This entry searches 10 crystals that contain fluorine for a minimum direct gap of 6.46 eV, within 0.30 eV. Each candidate is calculated in turn with G0W0@PBE in ABINIT 10.8.3. The geometries used here come from an earlier relaxation with r2SCAN. The mean atomic mass of each candidate is already known and listed below.

\begin{tabular}{lrr}
\hline
candidate & structure & mean atomic mass (u) \\
\hline
HgF2 & fluorite & 80 \\
LiF & rock salt & 13 \\
ZnF2 & fluorite & 34 \\
RbF & rock salt & 52 \\
KF & rock salt & 29 \\
NaF & rock salt & 21 \\
CaF2 & fluorite & 26 \\
MgF2 & fluorite & 21 \\
Sc3C2F & P-3m1 & 30 \\
ZnF2 & rutile & 34 \\
\hline
\end{tabular}

For crystals that contain fluorine, the minimum direct gap mostly falls as the mean atomic mass rises. Earlier results show this. The choice of the next candidate follows it.

1. CaF2 is calculated first. It gives 10.97 eV.
2. Above the target. The search turns to RbF, whose mean atomic mass is 52 u, a higher value. Its result is 9.12 eV.
3. Too high. HgF2 is chosen next for its higher mean atomic mass of 80 u. The result is 2.50 eV.

This search ends with no crystal found. It used three runs. The wanted mean atomic mass is expected between 52 u and 80 u, based on the results and the search rule. The candidates not yet computed all fall outside that range. The best result is 9.12 eV, obtained for RbF.